There are 9 crystals of two elements to choose from, and the aim is a density of 13.78 g/cm³, within 0.40 g/cm³. Each candidate's density is computed separately at the SevenNet-l3i5 level in SevenNet 0.13.0. Each candidate's mean atomic mass is known from the outset and appears in the table that follows.

```
candidate	structure	mean atomic mass (u)
NaPt2	cubic Laves	138
Pd3Pt	Cu3Au type	129
Pd3Ir	Cu3Au type	128
Ni4Pd	C2/m	68
Si3Sn7	R3m	92
AlCo2	P-3m1	48
Al2Cu	I4/mmm	39
VW	Cmmm	117
TiAl	CsCl type	37
```

Earlier results for crystals of two elements show that those with a higher mean atomic mass mostly have a higher density, and this guides the choice of candidate.

The calculation for VW, the first candidate, yields 13.10 g/cm³. As the result falls short of the target, the next candidate should have a higher mean atomic mass. Pd3Ir, with 128 u, yields 13.97 g/cm³. This is the crystal that was looked for, and no further candidates need be examined.